Ti2VWSi8 (C222): mean nearest-neighbour distance against biaxial strain in the (001) plane

The biaxial strain in the (001) plane giving Ti2VWSi8 (C222) a mean nearest-neighbour distance of 2.532 Å (within 0.003 Å) is sought. Each run uses CHGNet 0.3.0 in the chgnet package. Runs are available only at -3, -2, -1 and 0 %.

Start at -2 %. Result: 2.497 Å. The result is too low, and stretching a crystal usually moves its atoms apart. That points to 0 %, which was run next and gives 2.533 Å. The result is close enough to 2.532 Å. Search ends. Interpolation between the bracketing runs gives about -0.06 % for 2.532 Å.